### The biaxial strain in the (001) plane that gives Al3Sb2As (Imm2) a chosen mean nearest-neighbour distance

We seek the biaxial strain in the (001) plane for which the mean nearest-neighbour distance of Al3Sb2As (Imm2) equals 2.561 Å within 0.001 Å. The calculations are done with PBE using VASP 6.6.1. Calculations could be carried out at -3, -2, -1 and 0 % and at no other settings.

The starting point is -1 %. It gives 2.552 Å.

The result so far is too low. It is known that stretching a crystal usually moves its atoms apart. The next run therefore uses 0 %. It gives 2.561 Å.

The result is within the tolerance. No further runs are needed.